At which share of Ga replaced by Al does GaInN2 (Cm) reach a mean nearest-neighbour distance of 2.018 Å, within 0.003 Å? We determine this by PET-OMat-S calculations with UPET. For this question, only the settings 0, 33.3, 66.7 and 100 % are open to us in the runs.

We start at 100 % and obtain 1.969 Å. Because the opening run was made at an extreme setting and already gave a value that is too low, the search can only move in one direction. We continue with 66.7 %, which yields 1.982 Å. Since the last step moved toward the target but fell short, we continue in the same direction to 33.3 %, which yields 1.997 Å. The last step went the right way but not far enough. We go further, to 0 %, and obtain 2.019 Å. This lies within the tolerance around the target of 2.018 Å, so the search ends after four runs.